Tuning the Fermi velocity of TiMo (Cmmm) by varying the pressure

To find the pressure at which TiMo (Cmmm) has a Fermi velocity of 4.485 ×10⁵ m/s (within 0.030 ×10⁵ m/s), I ran rVV10 calculations in Quantum ESPRESSO. All geometries come from an earlier relaxation with PBE. Calculations can only be done at 0, 4, 8, 12 and 16 GPa.

At 8 GPa, the first calculation gives 4.618 ×10⁵ m/s.

That is too high, and one run does not show which way to go, so the second run is at 16 GPa. It gives 4.885 ×10⁵ m/s.

Drawing a straight line through the last two results gives roughly 4.0 GPa. The next run is at 4 GPa, the nearest available setting, and gives 4.488 ×10⁵ m/s.

That result is within the tolerance of the target, which ends the search.